Sought: the biaxial strain in the (0001) plane that brings the in-plane stress of TaW3Se8 (P-6m2) to 1.9 GPa, within 0.4 GPa. Each run uses r2SCAN+rVV10 in VASP 6.6.1. The available settings are -1.6, -0.8, +0.8 and +1.6 %. No other setting can be run.

The search begins at -0.8 %, with a result of -1.8 GPa.
It is known that more stretching needs more tensile stress. Because the current value is too low, the next run used +1.6 % and obtained 3.7 GPa.
Drawing a straight line through the last two results puts the target near +0.81 %. The run at +0.8 %, the nearest setting, gives 2.0 GPa.
That result is within the tolerance, and the search stops after three runs.